At what biaxial strain in its plane does the minimum direct gap of WMoO6 (single layer) reach 1.19 eV, within 0.01 eV? Calculations with r2SCAN in GPAW answer this. The structures were relaxed beforehand with PBE. Runs are possible only at -2, -1, 0, +1 and +2 %.

Start at 0 %. This gives 1.10 eV. This is too low. With a single run the direction is unknown, so we test +2 % and get 0.96 eV. A straight line through the last two runs reaches the target near −1.3 %. The nearest available setting is −1 %, which gives 1.15 eV. Assuming a straight line through the last two runs, the target falls at about −1.6 %. The nearest setting, −2 %, gives 1.19 eV. This is within the tolerance. The search ends.